## Searching crystals of space group Cmcm that contain carbon for a wanted density

Among 8 crystals of space group Cmcm that contain carbon, which one reaches a density of 5.68 g/cm³ within 0.20 g/cm³? The density is calculated for a single candidate at a time, using PET-OMat-S in UPET.

The table below lists the known mean atomic mass of each candidate.

\begin{tabular}{lr}
\hline
candidate & mean atomic mass (u) \\
\hline
YRe2GeC & 109 \\
Ta2NbC3 & 82 \\
YRe2SiC & 100 \\
ZrV2C & 51 \\
LaRe2SiC & 110 \\
ScRe2SiC & 91 \\
Ti3CN2 & 31 \\
YMn2GeC & 57 \\
\hline
\end{tabular}

Previous results for crystals of space group Cmcm that contain carbon point to a simple trend, in which those with a higher mean atomic mass mostly also have a higher density. The choice of candidates follows this trend. Starting with YRe2GeC, we get 11.12 g/cm³. The value is too high. ZrV2C has a lower mean atomic mass, namely 51 u, so it comes next, giving 6.58 g/cm³. The straight line through the last two results meets the target at a mean atomic mass of about 40 u, so Ti3CN2, with 31 u, comes next. It gives 5.19 g/cm³. The results so far and the rule that guided the search indicate that the crystal we are after should have a mean atomic mass between 31 u and 51 u. None of the untried candidates falls in that range, so the search ends here without a match. The closest result was that of Ti3CN2, at 5.19 g/cm³.